At which biaxial strain in the (001) plane does Ge2TeS (Pm) have an in-plane stress of 1.292 GPa? Tolerance 0.100 GPa. Runs use PBE in GPAW 26.7.0. We can compute at -1.6, -0.8, +0.8 and +1.6 % and at no other settings.

First run at +0.8 %: 0.651 GPa. Value too low at this point. More stretching needs more tensile stress, so we try +1.6 % next. The run gives 1.226 GPa. This meets the target of 1.292 GPa. Done after two runs.